We have been determining, by calculation with PBE+D3(BJ) in VASP, which biaxial strain in the (0001) plane gives InSe (P-6m2) a strain normal to the plane of 2.26 % to within 0.20 %. Our runs are restricted to -3, -1.5, +1.5 and +3 %, which means any answer must come from among these points.

Our starting point was +1.5 %, where the calculation gave −1.27 %. Since a crystal that is stretched in a plane usually gets thinner across it, and the value found so far was too low, the search shifted to −3 %, where the result was 2.17 %. That is close enough to the target of 2.26 %, and no further runs were needed.